### Searching over biaxial strain in the (001) plane for a target strain normal to the plane in Si3Ge2Sn3C4 (Cm)

Our question: at what biaxial strain in the (001) plane does the strain normal to the plane of Si3Ge2Sn3C4 (Cm) reach 0.82 %, within 0.10 %? We answer it with PBEsol calculations in VASP 6.6.1. Our choice is limited to -1.6, -0.8, +0.8 and +1.6 %. Any other setting is outside what we can compute.

Our starting point is -0.8 %. There the value is 0.49 %. So far the value is too low. Since a crystal that is stretched in a plane usually gets thinner across it, the search moves to -1.6 %. That run gives 1.10 %. No setting reaches the target. The target of 0.82 % lies between the results for -1.6 % and -0.8 %, which are neighbours, but neither is within the tolerance. The closest is -1.6 %, with 1.10 %. A straight line between the two results reaches the target at about -1.23 %.